This section looks for the biaxial strain in the (100) plane that gives Bi2O3 (Pccn) a strain normal to the plane of -1.1 %, allowing a tolerance of 0.1 %. The calculations were carried out with PBEsol in VASP 6.6.1. For this part of the report, the only settings that could be modelled were -1, -0.5, +0.5 and +1 %.

I started at -0.5 %, which gives 0.6 %.

It is known that a crystal that is stretched in a plane usually gets thinner across it. As the result up to this point was too high, this pointed towards +0.5 %, which gave -0.5 %.

A straight line through the last two runs reaches the target at about +1.05 %. The nearest available setting is +1 %, which gives -1.1 %.

This lies close enough to the target of -1.1 %, and the search was therefore stopped after three runs.